This section describes a search for the biaxial strain in the (11-20) plane that brings the minimum direct gap of MoS2 (P6_3/mmc) to 1.80 eV, within 0.01 eV. All runs use LDA in CP2K. Calculations are available only at the following settings: -1, 0, +1 and +2 %.

An initial calculation at 0 % yields 1.78 eV. This is too low. Since a single run does not show in which direction to move, a second run is made at +2 %, giving 1.72 eV.

From the last two points, a linear estimate puts the target at roughly −0.7 %. Using −1 %, the nearest available setting, the calculation gives 1.80 eV. This is sufficiently close to 1.80 eV, and the search concludes at this point.

The following table records every run described above, in the order of execution.

```
strain (%)  minimum direct gap (eV)
0                              1.78
2                              1.72
−1                             1.80
```